### Selecting from crystals of space group Cm a crystal of given effective electron mass

This section follows a search among 11 crystals of space group Cm for an effective electron mass of 0.10 mₑ, within 0.01 mₑ, in which the candidates are calculated one at a time with AM05 in SIESTA.

The band gap of each candidate is already known from earlier calculations and is listed in the following table.

```
candidate     band gap (eV)
Al3Ga3Sb2As4           0.67
Sc2AlInN4              1.22
In5AsP4                0.42
Mg3Hg3Se5S             0.51
Zn5CdO6                0.61
MgCd4HgSe4S2           0.87
MgZn4HgO6              0.30
Sr4IBr7                4.35
Sc2AlGa3N6             2.44
Mg3Zn3Te2Se4           1.72
ScAlGa3InN6            1.73
```

In earlier results for crystals of space group Cm, the band gap and the effective electron mass have mostly risen together, so that a larger band gap points to a larger effective electron mass. This serves as a guide for the search. We begin with ScAlGa3InN6, for which the calculation gives 0.20 mₑ. To bring the result down, a crystal with a smaller band gap is chosen, namely MgCd4HgSe4S2 at 0.87 eV, and it yields 0.09 mₑ. This meets the target 0.10 mₑ within the tolerance, and the search among the crystals concludes after two runs.